### Searching among crystals of three elements for a given shear modulus

Among 13 crystals of three elements, we look for one whose shear modulus is 33.8 GPa, allowing 6.0 GPa. Each candidate's shear modulus is calculated in turn using PET-OMat-S in UPET 0.3.1. We begin from the mean nearest-neighbour distances obtained in earlier calculations, shown for each candidate in the table that follows.

| candidate | structure | mean nearest-neighbour distance (Å) |
|---|---|---|
| GaFeMo | I4mm | 2.52 |
| Co10NiPd | P3m1 | 2.46 |
| CoNi2Pt | Cmmm | 2.57 |
| CaZrAl8 | C2/m | 2.75 |
| CoNiW2 | Pmmm | 2.65 |
| Mg2InAu | Pmm2 | 2.93 |
| ZnPtSn8 | C222 | 2.84 |
| TaRuN2 | P6_3/mmc | 2.18 |
| TiWO5 | Pmn2_1 | 1.85 |
| Li18Si3Pb5 | P3m1 | 2.68 |
| LuAlN2 | P4/mmm | 2.24 |
| MgZr11Si8 | P4/m | 2.64 |
| Mn3Ir3Sn2 | P4mm | 2.68 |

Earlier results for crystals of three elements show that those with a larger mean nearest-neighbour distance mostly have a lower shear modulus, and we use this to guide the choice of the next candidate.

MgZr11Si8 is calculated first, and its shear modulus is 82.8 GPa. The result is too high, so we pick ZnPtSn8, which has a larger mean nearest-neighbour distance of 2.84 Å. Its calculation gives 14.9 GPa. On a straight line through the last two points, the target corresponds to a mean nearest-neighbour distance of about 2.78 Å. We therefore take CaZrAl8, whose mean nearest-neighbour distance of 2.75 Å is the closest left, and obtain 31.1 GPa. This is the crystal we were looking for, so the search ends here after three runs.